**LaSO (Cmce): adjusting share of S replaced by Se to obtain a required lattice parameter a**

The lattice parameter a of LaSO (Cmce) is to be brought to 13.6926 Å, within 0.0200 Å, by adjusting the share of S replaced by Se. All runs use SevenNet-l3i5 in SevenNet. Only the settings 0, 25, 50, 75 and 100 % are accessible to the calculations.

The run at 75 % returns 13.6044 Å. This is too low. As a single run does not show which direction to take, a second run is made at 50 %. It gives 13.5130 Å.

The straight line through the previous two results meets the target at about 99 %. Taking the nearest available setting, 100 %, the value obtained is 13.7048 Å. This lies within the tolerance, and the search ends here.